**Finding a target volume per atom among crystals that contain zinc**

Using PET-OMat-S in UPET 0.3.1, we calculate the volume per atom of candidates from a set of 10 crystals that contain zinc, one at a time, until one lies within 0.7 Å³ of 11.0 Å³. The following table gives the known mean atomic mass for each candidate.

```
candidate           mean atomic mass (u)
ZnAu2SnS4 (I-42m)                   88.3
Na12Zn2SeS7 (P3m1)                  32.3
Mg2ZnPd (P4/mmm)                    55.1
ZnCd2Te3 (Imm2)                    112.2
SrZn2Sb2 (P-3m1)                    92.4
ZnGeN2 (Ima2)                       41.5
Li2VZnO4 (P-6m2)                    24.3
Hf4Zn3SnO12 (Im-3)                  61.0
ZnCdO2 (R3m)                        52.4
MnZn5Te6 (P3m1)                     95.6
```

Within crystals that contain zinc, earlier results link the two properties. Crystals with a higher mean atomic mass mostly have a larger volume per atom, and we pick the next candidate with this in mind.

Our first candidate, ZnCd2Te3, gives a volume per atom of 34.0 Å³. We are above the target. The next crystal, Li2VZnO4, has a lower mean atomic mass (24.3 u) and gives 10.7 Å³. This is the crystal we were looking for, so the search stops here.